Using LAK in VASP, we look for the biaxial strain in the (001) plane that brings the band gap of KNbO3 (cubic perovskite) to 1.88 eV, with a tolerance of 0.01 eV. The available settings are limited to -2, -1, 0, +1 and +2 %.

Our first try is at 0 %, which gives 2.02 eV.

That is too high, and a single run doesn't tell us which way to go, so a second run is made at +2 %. It gives 1.88 eV. This is close enough to the target, and no further runs are needed.